At which biaxial strain in the (111) plane does the strain normal to the plane of MnPtSn (half-Heusler) reach −1.35 %, within 0.30 %? I answered this with SevenNet-0 calculations in SevenNet 0.13.0. I have -2, -1, +1 and +2 % to choose from when setting up runs, and nothing in between.

I started at +2 %, which gives −2.75 %. The result so far is too low. Since a crystal that is stretched in a plane usually gets thinner across it, I moved to −1 %, which gives 1.39 %. By a straight line through the two latest results the target lies at about +1.0 %. At +1 %, the closest available, I get −1.38 %. That is close enough to −1.35 %, so I ended the search here.